Which of 10 crystals of space group Pm-3m has a volume per atom of 19.3 Å³, within 0.9 Å³? We calculate the volume per atom for one candidate at a time with WC in GPAW. Below we list the mean atomic mass, which is already available for all candidates.

```json
[
  {"candidate": "Rb3BrO", "mean atomic mass (u)": 70.46},
  {"candidate": "GaCd3N", "mean atomic mass (u)": 84.19},
  {"candidate": "GaFe3N", "mean atomic mass (u)": 50.25},
  {"candidate": "Ge", "mean atomic mass (u)": 72.63},
  {"candidate": "Mg3ZnO4", "mean atomic mass (u)": 25.29},
  {"candidate": "Ca3PbO", "mean atomic mass (u)": 68.69},
  {"candidate": "AlCo3C", "mean atomic mass (u)": 43.16},
  {"candidate": "Sn", "mean atomic mass (u)": 118.71},
  {"candidate": "Sr3PbO", "mean atomic mass (u)": 97.21},
  {"candidate": "Ba3PbO", "mean atomic mass (u)": 127.04}
]
```

The choice is guided by earlier results for crystals of space group Pm-3m: those whose mean atomic mass is higher mostly have a volume per atom that is larger.

We begin with AlCo3C, whose volume per atom comes out as 10.1 Å³. Since the result is below the target, the next candidate should have a higher mean atomic mass. We pick Ge (72.63 u), which gives 19.1 Å³. That makes it the crystal the search was after, and it ends after two runs.